Screening crystals that contain potassium for a target minimum direct gap

Which of 12 crystals that contain potassium has a minimum direct gap of 5.34 eV, to within 0.20 eV? The minimum direct gap is calculated with r2SCAN in VASP, one candidate at a time.

Each candidate's mean atomic mass is available in advance, and the values are set out below.

| candidate | structure | mean atomic mass (u) |
|---|---|---|
| KHf2AlO6 | P4/mmm | 51.91 |
| KSnSb | P6_3mc | 93.19 |
| K2PO3F | Pnma | 25.17 |
| KNa2Sb | Heusler | 51.71 |
| K2WSnO6 | Fm-3m | 47.67 |
| K2NbVO6 | Fm-3m | 31.80 |
| K6NbAsSe8 | R3 | 64.64 |
| KAsCO | R3m | 35.51 |
| K2SnCl6 | Fm-3m | 45.51 |
| K4CdSb2 | R-3m | 73.19 |
| KYHf2O6 | Amm2 | 58.10 |
| KHF2 | R-3m | 19.53 |

For crystals that contain potassium, earlier results indicate that the minimum direct gap is mostly smaller where the mean atomic mass is higher. We let this steer the search.

Starting with K2SnCl6, the calculation gives 2.98 eV.

The target has not been reached, and so the next choice is K2PO3F, with a lower mean atomic mass (25.17 u). This gives 5.35 eV.

This is the crystal we were looking for, so the search ends here.